Finding the strain along [010] under uniaxial stress that gives TaNbP2 (Imm2) a chosen volume per atom

At what strain along [010] under uniaxial stress does the volume per atom of TaNbP2 (Imm2) come to 15.851 Å³, within 0.007 Å³? I answered this with PET-MAD-S 1.6 calculations in UPET 0.3.1. For this part of the report, the only settings that could be modelled were 0, +0.75, +1.5 and +2.25 %.

The search began with a run at +2.25 %, giving 15.994 Å³. It is known that stretching a crystal usually gives it more volume. As the result up to this point was too high, this pointed towards +0.75 %, which gave 15.896 Å³. A linear estimate based on the last two runs gives about +0.06 %. The nearest available setting is 0 %, and there the result is 15.848 Å³. This is close enough to 15.851 Å³ to meet the tolerance, and so the search ended.